### Finding the biaxial strain in the (001) plane that gives HfTiO4 (F-43m) a set volume per atom

This section looks at the volume per atom of HfTiO4 (F-43m). We look for the biaxial strain in the (001) plane where it equals 27.106 Å³, within 0.008 Å³. All runs use r2SCAN in the unnamed plane-wave code. The runs are limited to -0.5, 0, +0.5 and +1 %.

The first result, at 0 %, is 27.006 Å³. The value so far is too low. We know that stretching a crystal usually gives it more volume. So the next run used +0.5 %. It gave 27.060 Å³. We draw a straight line through the last two results. It meets the target at about +0.93 %. So we run at +1 %, the closest available setting, and get 27.111 Å³. So the target of 27.106 Å³ is met within the tolerance. It took three runs.